Adjusting thickness of a film with (11-20) faces to reach a target mean nearest-neighbour distance in CdCN2 (R-3m)

Calculations at the HSE06 level in the unnamed code are used here to find at which thickness of a film with (11-20) faces the mean nearest-neighbour distance of CdCN2 (R-3m) equals 1.498 Å, within 0.002 Å. At present, the calculations can be carried out at 5.3, 8.8, 12.3 and 15.9 Å only.

The search begins at 8.8 Å, which gives 1.485 Å.

The result lies below the target. To find out which way to move, a second run is made at 12.3 Å, giving 1.493 Å.

Since the value moved the right way but fell short, 15.9 Å is tried next, with a result of 1.497 Å.

The search is complete after three runs, since the value meets the tolerance.